Among 12 films that contain potassium, we seek one with an ionisation energy of 5.8 eV (within 0.2 eV). Candidates are calculated singly, with PBEsol in Quantum ESPRESSO, until one meets this.

Earlier calculations give the band gap for every candidate, as set out in the following table.

```
candidate        crystal structure                     film  band gap (eV)
KClO3(010)                       –    8 Å, O at the surface          5.036
KIO3(010)                   P2_1/m                   12.7 Å          3.478
KClO4(001)                    Pnma                    3.6 Å          5.639
KNaZn2P2(11-20)                  –   8 Å, Na at the surface          1.496
KH(001)                          –   11 Å, K at the surface          3.116
Rb2KI3(001)                      –  10 Å, Rb at the surface          3.967
KSbO3(11-20)                   R-3                   10.8 Å          2.413
KMgSb(10-10)                P6_3mc                    8.3 Å          0.776
K2SiF6(110)                  Fm-3m                    8.6 Å          6.857
KLaTiO4(100)                P4/nmm                    5.7 Å          2.376
KSnAs(10-10)                P6_3mc                    3.6 Å          0.620
KTcO4(001)                  I4_1/a                    9.4 Å          3.426
```

Earlier results for films that contain potassium show that those with a larger band gap mostly have a higher ionisation energy. This guides the choice of the next candidate.

The first candidate is KTcO4(001), whose ionisation energy comes out as 7.7 eV. Since the value exceeds the target, the next candidate should have a smaller band gap. This is KMgSb(10-10), at 0.776 eV, which yields 2.6 eV. Assuming a straight line through the last two results gives an estimated band gap of 2.439 eV. Of the candidates still open, KSbO3(11-20), with 2.413 eV, is closest. It gives 6.4 eV. The last two results, taken on a straight line, point to a band gap of about 2.155 eV. We therefore take KLaTiO4(100), whose band gap of 2.376 eV is nearest, and obtain 4.3 eV. At this point the search stops. To fit, a crystal would need a band gap somewhere between 2.376 eV and 2.413 eV, as the rule behind the search and the values obtained so far suggest. None of the untried candidates has a band gap in that interval. The nearest value was 6.4 eV, for KSbO3(11-20).